This record follows a search for the thickness of a film with (110) faces that brings the mean nearest-neighbour distance of TaC (rock salt) to 2.1282 Å, within 0.0020 Å. All runs used PBEsol in GPAW. Calculations are available only at the following settings: 6.3, 7.9, 9.4 and 11 Å.

The first run, at 7.9 Å, gives 2.1430 Å. Too high. Since one point says nothing about the direction, we make a second run at 9.4 Å, which gives 2.1602 Å. The change went the wrong way, so we reverse and run at 6.3 Å, which yields 2.1269 Å. This meets the target within the tolerance. In total the search took three runs.